Of 16 crystals that contain palladium, which reaches a maximum zone-centre phonon frequency without LO shift of 203.1 cm⁻¹, within 9.0 cm⁻¹? Calculations with MACE-MPA-0 in MACE answer this, one candidate at a time. Each candidate is listed with its known mean atomic mass:

| candidate | structure | mean atomic mass (u) |
|---|---|---|
| Fe2Ni6Pd3Pt | Pmm2 | 81.5 |
| Zn3Pd3As2 | Pmm2 | 83.2 |
| Pd4SiGe | P-6 | 87.7 |
| Ni3PdSiGe | P2_1/m | 63.9 |
| Co3Pd2 | C2/m | 77.9 |
| Zr3Al3Cu2Pd | P-62m | 65.3 |
| CoPdGe2 | Pmn2_1 | 77.7 |
| PdRuOs4 | Cmme | 161.4 |
| CoPdB | Ima2 | 58.7 |
| CrNiPdPt | P2/m | 103.0 |
| MnFeCo3Pd3 | P2/m | 75.9 |
| BaPdS2O | Cmcm | 64.8 |
| Fe2Ni5Pd4Pt | Pm | 85.5 |
| NiPdSi | P3m1 | 64.4 |
| CoPdPt2Si2Ge2 | Pm | 94.6 |
| Fe2PdPt | Pmmm | 103.3 |

Among crystals that contain palladium, those with a higher mean atomic mass have mostly had a lower maximum zone-centre phonon frequency without LO shift in earlier results, and the search uses this. The first candidate is NiPdSi, with a maximum zone-centre phonon frequency without LO shift of 350.9 cm⁻¹. Too high. Next is a crystal with a higher mean atomic mass: Fe2PdPt, at 103.3 u. It gives 203.2 cm⁻¹. That is close enough to the target, and this crystal is the one looked for.